### Finding the strain along [010] under uniaxial stress that gives Pb2SO5 (C2/m) a target volume per atom

For Pb2SO5 (C2/m), we look for the strain along [010] under uniaxial stress that gives a volume per atom of 16.54 Å³ within 0.02 Å³, using MACE-MPA-0 calculations in MACE. We restrict the calculations to the settings -3, -2, -1 and 0 %, since the setup admits no others.

The first run, at −2 %, gives 16.60 Å³. So far the value is too high. We know that stretching a crystal usually gives it more volume. The next run therefore uses −3 % and returns 16.51 Å³. Between the adjacent settings −3 % and −2 % the result passes the target of 16.54 Å³, but neither value is close enough. The best available is −3 %, which gives 16.51 Å³. A linear estimate puts the target at about −2.7 %.